A target formation energy among crystals that contain indium

We search 10 crystals that contain indium for a formation energy of -0.9267 eV/atom. The tolerance is 0.0400 eV/atom. Candidates are calculated one at a time with PBEsol in VASP 6.6.1.

The table gives the known mean atomic mass of each candidate:

```json
[
  {"candidate": "Al2In3BSb3P3", "structure": "P31m", "mean atomic mass (u)": 72.29},
  {"candidate": "Ga2InSbN2", "structure": "I-4m2", "mean atomic mass (u)": 67.34},
  {"candidate": "GaIn3SbAs3", "structure": "Pmm2", "mean atomic mass (u)": 95.09},
  {"candidate": "ScInN2", "structure": "Imma", "mean atomic mass (u)": 46.95},
  {"candidate": "Al2GaIn3As4P2", "structure": "P1", "mean atomic mass (u)": 69.15},
  {"candidate": "Li2InAg", "structure": "Heusler", "mean atomic mass (u)": 59.14},
  {"candidate": "Sc2Al3InCu3O12", "structure": "Cm", "mean atomic mass (u)": 31.82},
  {"candidate": "InAuPd2", "structure": "P-3m1", "mean atomic mass (u)": 131.16},
  {"candidate": "In2CuRh", "structure": "P4/mmm", "mean atomic mass (u)": 99.02},
  {"candidate": "In2W2BC", "structure": "Amm2", "mean atomic mass (u)": 103.36}
]
```

Earlier results on crystals that contain indium help here. Where the mean atomic mass is higher, the formation energy is mostly higher. The next candidate is chosen on this basis.

The first candidate is In2CuRh. Its formation energy comes out as -0.1626 eV/atom.

The result is too high. Ga2InSbN2 has a lower mean atomic mass, namely 67.34 u. It comes out at 0.0575 eV/atom.

Ga2InSbN2 did not behave as the rule of thumb predicts. Its result is further from the target. The mean atomic mass is only part of the picture. We are above the target. We pick a crystal with a lower mean atomic mass. That is Sc2Al3InCu3O12, with 31.82 u, and it gives -2.2538 eV/atom.

The linear estimate from the last two results is a mean atomic mass of about 52.21 u. Among the remaining candidates, ScInN2 is nearest, with 46.95 u. The result is -0.9223 eV/atom.

This crystal is the one sought. The search took four runs.